### Finding the biaxial strain in the (0001) plane at which NiPtTe2 (R3m) reaches a set volume per atom

The task is to find the biaxial strain in the (0001) plane at which NiPtTe2 (R3m) has a volume per atom of 20.703 Å³, to within 0.020 Å³. I use PBEsol in VASP for the runs. The available settings are -1.6, -0.8, 0, +0.8 and +1.6 %. I cannot run the calculation at any other value.

My first run is at +1.6 % and gives 21.049 Å³.

At this point the result was too high. It is known that stretching a crystal usually gives it more volume, so the next run used 0 % and gave 20.810 Å³.

A straight line through the last two runs reaches the target at about -0.72 %. The nearest available setting is -0.8 %, which gives 20.690 Å³.

That is within the tolerance, so the search stops here.